## Biaxial strain in the (001) plane needed for a chosen mean nearest-neighbour distance in ZnCd2Te2S (Imm2)

This search uses PET-OMat-S+D3(BJ) in UPET 0.3.1 to find out at which biaxial strain in the (001) plane the mean nearest-neighbour distance of ZnCd2Te2S (Imm2) comes to 2.6165 Å, within 0.0010 Å. Runs can be done only at -2, -1, 0, +1 and +2 %, and at no other settings.

The first run, at 0 %, gives 2.6094 Å. The current value is too low. It is known that stretching a crystal usually moves its atoms apart, so +2 % is the sensible next setting. It gives 2.6227 Å. A straight line through the last two runs reaches the target at about +1.1 %. The nearest available setting is +1 %, which gives 2.6162 Å. This is close enough to 2.6165 Å, and the search ends.